## A search of films that contain copper for a chosen surface energy

The aim is to identify, among 12 films that contain copper, a crystal with a surface energy of 1.567 J/m² within 0.050 J/m², calculating the surface energy of one candidate after another with EAM in LAMMPS 22 Jul 2025. The following table gives, for each candidate, the mean nearest-neighbour distance obtained in earlier calculations.

```
candidate       crystal structure    film  mean nearest-neighbour distance (Å)
CuPd(110)               CsCl type   6.4 Å                                2.564
CoNiCu(11-20)                P3m1   6.2 Å                                2.471
AlCu(100)                    C2/m  17.3 Å                                2.545
Al3Cu2(101)                I4/mmm   5.4 Å                                2.523
Co2Cu3(001)                  Immm  12.6 Å                                2.500
Cu2Ag(10-10)                P-3m1   7.0 Å                                2.543
CoCuAg2(100)                 Ama2   4.3 Å                                2.558
NiCu(110)                  P4/mmm   3.5 Å                                2.515
CoCu2Ag(11-20)               P3m1   5.2 Å                                2.502
Al5Cu(100)                   Cmmm   7.9 Å                                2.608
Cu5W(10-10)                P6_322   7.7 Å                                2.491
AlCoCu(11-20)                P3m1   6.7 Å                                2.521
```

Within films that contain copper, previous results suggest that a larger mean nearest-neighbour distance usually comes with a lower surface energy, so the mean nearest-neighbour distance serves as a guide. The search opens with NiCu(110), for which the result is 2.777 J/m². The value is too high, which points to a larger mean nearest-neighbour distance. The next choice, CuPd(110) at 2.564 Å, yields 1.555 J/m². This meets the target of 1.567 J/m² within the tolerance, so this crystal is the match, after two runs.